Finding a suitable longitudinal speed of sound among crystals of space group Immm

We have 13 crystals of space group Immm and want one with a longitudinal speed of sound of 5.0 km/s, within 0.2 km/s. The longitudinal speed of sound is calculated for one candidate at a time, with PBEsol using Quantum ESPRESSO. The following table shows the volume per atom of the candidates, as found in earlier calculations.

| candidate | volume per atom (Å³) |
|---|---|
| Hf3SiO8 | 11.141 |
| Hf2SeN2 | 17.277 |
| Cu2Pt | 12.646 |
| Li2PdO2 | 10.271 |
| FeW2B2 | 10.110 |
| Mg5Se4S | 19.658 |
| Sn3PbO8 | 12.639 |
| NiW2B2 | 10.158 |
| Li9BiSb2 | 17.497 |
| Sc2AlN3 | 10.288 |
| Al2GaN3 | 8.661 |
| Li2AgCl3 | 17.952 |
| TiNb2C3 | 10.671 |

Since earlier results for crystals of space group Immm show that a larger volume per atom mostly goes with a lower longitudinal speed of sound, we can use the volume per atom to guide the choice.

First we calculate Al2GaN3 and obtain 9.9 km/s. Too high. Li9BiSb2, with a larger volume per atom of 17.497 Å³, comes next. It yields 4.1 km/s. A linear estimate from the two most recent results suggests a volume per atom of roughly 16.126 Å³. The closest candidate left is Hf2SeN2, at 17.277 Å³, which yields 4.9 km/s. With this result the search ends: this crystal is the one that was looked for.